Screening of crystals that contain germanium for a target formation energy

It is to be found which of 11 crystals that contain germanium reaches a formation energy of −0.3857 eV/atom to within 0.0600 eV/atom. For this, PBEsol calculations in the unnamed code are run on one candidate at a time.

Earlier calculations provide the volume per atom of every candidate, as shown below.

| candidate | structure | volume per atom (Å³) |
|---|---|---|
| SiGeN2O | Cc | 12.9 |
| Li4MgHg2Ge | R3m | 17.1 |
| Cd2SiGeAs2P2 | C2 | 22.8 |
| Na2GeO2 | P2_12_12_1 | 14.8 |
| ZrSi5Ge6 | C2 | 22.5 |
| TiMoGe4 | P4/mmm | 15.2 |
| SiGe5N8 | Pm | 12.0 |
| ScGe2Sb3Te4Se4 | Cm | 27.9 |
| Zr4GeO10 | Immm | 10.5 |
| CoPtSiGe | P2_1/m | 13.7 |
| ScGe2SbTe5 | Cm | 29.0 |

For crystals that contain germanium, it is known from earlier results that a larger volume per atom mostly goes with a higher formation energy. Candidates are chosen with this in mind. A first calculation was made for SiGeN2O, giving −1.1748 eV/atom. Since the result was too low, Li4MgHg2Ge was chosen next for its larger volume per atom of 17.1 Å³. A value of −0.3445 eV/atom was obtained. This is the crystal that was looked for, and no further candidates are examined. In total, two runs were required.